At which share of Ti replaced by Zr does SrTiO3 (cubic perovskite) have a band gap of 1.849 eV, to within 0.070 eV? We address this with PBE calculations in Quantum ESPRESSO 7.5. Only the settings 0, 25, 50, 75 and 100 % were available for the runs.

Run one is at 25 %, with a result of 2.079 eV. This is too high. One run does not show which direction to go, so a second run is made at 0 %. It gives 1.839 eV. The result falls within the tolerance. In total, the search took two runs.